Target: a lattice parameter a of 3.0994 Å ± 0.0030 Å for W3MoS8 (Imm2), by adjusting the pressure. Calculations: LDA, SIESTA. The calculations can be run at 0, 2, 4 and 8 GPa and at no other settings.

The search begins at 0 GPa, with a result of 3.1286 Å. The value so far is too high. Since pressure usually shortens the lattice parameters, the next setting is 2 GPa, which gives 3.1135 Å. From a linear estimate the target lies at about 3.9 GPa. Running at the nearest setting, 4 GPa, yields 3.0992 Å. This is within the tolerance, so the search ends.